Longitudinal speed of sound of Al6As5P (Pm) as a function of share of As replaced by Sb

Calculations with PET-OMat-S in UPET 0.3.1 are used to identify the share of As replaced by Sb that brings the longitudinal speed of sound of Al6As5P (Pm) to 5.2 km/s, within 0.1 km/s. Results can be obtained at 40, 60, 80 and 100 %, and at no other settings.

At 100 %, the first run produces a value of 4.8 km/s.

The search began at the edge of the range of settings, where the computed value proved too low. All remaining candidates lie on a single side, and among them 60 % is examined next, with a result of 5.2 km/s.

The value falls within the accepted tolerance, which brings the search to an end after two runs.